## Notes on biaxial strain in the (001) plane and the target volume per atom of ZrVW (Imma)

Target: a volume per atom of 17.54 Å³ for ZrVW (Imma), within 0.01 Å³. To get there, the biaxial strain in the (001) plane is changed and each run is calculated in GPAW with PBE. The available settings are -1.5, -1, -0.5 and 0 %, and no others can be run.

Starting at -1 %, the calculation gives 17.47 Å³. Current value too low. As stretching a crystal usually gives it more volume, 0 % is the setting to try now. It gives 17.60 Å³. A straight line through the last two runs reaches the target at about -0.46 %. The nearest available setting is -0.5 %, which gives 17.54 Å³. Target reached, and the search ends after three runs.